Finding the biaxial strain in the (10-10) plane that gives Cu7Ag (P-6m2) a chosen in-plane stress

The aim is to find the biaxial strain in the (10-10) plane that gives Cu7Ag (P-6m2) an in-plane stress of 1.44 GPa, to within 0.30 GPa. Runs with MACE-MPA-0 in MACE settle the question. Runs are available only at the following settings: -1.5, -0.75, +0.75 and +1.5 %.

Starting at +1.5 %, the calculation gives 2.57 GPa. The value so far is too high. Since more stretching needs more tensile stress, the next setting to try is +0.75 %, and it gives 1.32 GPa. This is close enough to 1.44 GPa, so no further runs are needed.